**Screening crystals that contain manganese by transverse speed of sound**

Among 10 crystals that contain manganese, we seek one with a transverse speed of sound of 2.632 km/s within 0.060 km/s. The calculations use SevenNet-l3i5 as implemented in SevenNet, one candidate at a time.

Previous calculations provide the volume per atom for all candidates. The table below collects them.

| candidate | structure | volume per atom (Å³) |
|---|---|---|
| MnCoB2 | Amm2 | 7.87 |
| Ba2MnCdO4 | P4/mmm | 17.90 |
| Mn2ZnCdO4 | P4/mmm | 11.82 |
| MnZnSO | P3m1 | 17.03 |
| MnFe2Ni7Pd2 | Pmm2 | 11.99 |
| Ca3MnO4 | P4/mmm | 13.48 |
| Mn2CoNi | P2/m | 10.55 |
| MnCoNiPd | Pmmm | 12.71 |
| MnFeCo2Ni2Pd2 | Pmmm | 12.41 |
| Mg3Mn2Cd3O8 | Pmm2 | 11.62 |

Among crystals that contain manganese, those with a larger volume per atom mostly have a lower transverse speed of sound, according to earlier results. The search uses this trend. We start with MnCoB2, which gives 3.918 km/s. The value lies above the target, so we move to a larger volume per atom. MnCoNiPd has 12.71 Å³ and gives 2.666 km/s. The target, 2.632 km/s, is thus met by this crystal. In total the search took two runs.